## A target formation energy among crystals that contain vanadium

This section searches 8 crystals that contain vanadium for one with a formation energy of −0.44 eV/atom, to within 0.09 eV/atom. Candidates are calculated one at a time with PBE in VASP. For each candidate, the volume per atom is already known from earlier calculations. These values are listed below.

\begin{tabular}{lrr}
\hline
candidate & structure & volume per atom (Å³) \\
\hline
Ta11V2Fe6Co7 & R-3m & 13.93 \\
V4Ir7Ge6 & Im-3m & 15.33 \\
NbVC & P3m1 & 12.59 \\
TaNbV2O8 & Immm & 11.22 \\
Nb2V2Fe2Sn5 & Ibam & 18.07 \\
V5B2C2 & P6\_3/mmc & 10.12 \\
TiVW2N2 & C222 & 11.67 \\
Li2V4O11 & C2/m & 11.68 \\
\hline
\end{tabular}

For crystals that contain vanadium, it is known from earlier results that the volume per atom and the formation energy mostly rise together: those with a larger volume per atom tend to have a higher formation energy. This served as a guide in choosing.

Starting with V4Ir7Ge6, the calculated formation energy is −0.25 eV/atom. As this is above the target, the next candidate is Ta11V2Fe6Co7, whose volume per atom of 13.93 Å³ is smaller. Its calculation yields −0.18 eV/atom. The result for Ta11V2Fe6Co7 moved away from the target, contrary to the rule of thumb, which shows that the volume per atom is not the only factor. The search nevertheless continues. With the result too high, Li2V4O11 is chosen next for its smaller volume per atom of 11.68 Å³. It gives −2.31 eV/atom. As this is below the target, the next candidate is NbVC, whose volume per atom of 12.59 Å³ is larger. Its calculation yields −0.48 eV/atom. This crystal is therefore the one that was sought, found after four runs.